We ask at which biaxial strain in the (0001) plane the minimum direct gap of Sc2GaInO6 (R3) reaches 3.180 eV, within 0.005 eV, and answer this with calculations using PBEsol in SIESTA 5.4.2. The structures we use had previously been relaxed with a different method, r2SCAN. Runs are available at 0, +0.5, +1 and +1.5 % and at no other settings.

We begin at 0 % and obtain 3.212 eV. With the first run at the edge of the range and its value too high, every remaining candidate lies on one side. The search turns to +0.5 % and obtains 3.179 eV. With this result inside the tolerance, the search concludes. Interpolation between the runs puts exactly 3.180 eV at about +0.485 %.